**Finding the right biaxial strain in the (100) plane for the minimum direct gap of KNbO3 (Amm2)**

We looked for the biaxial strain in the (100) plane that brings the minimum direct gap of KNbO3 (Amm2) to 2.973 eV, with a tolerance of 0.030 eV, using PBEsol in VASP. The calculations could be done at -1, 0, +1 and +2 % only.

We started at +2 % and got 3.142 eV. The value from the first run, at the extreme setting, was too high. With only one direction left to go, we moved on to 0 %. This run gave 2.752 eV. The linear estimate from the last two runs is about +1.1 %. We used +1 %, the nearest available setting, which gives 2.957 eV. We stopped here, since this result is within the tolerance. In total the search took three runs.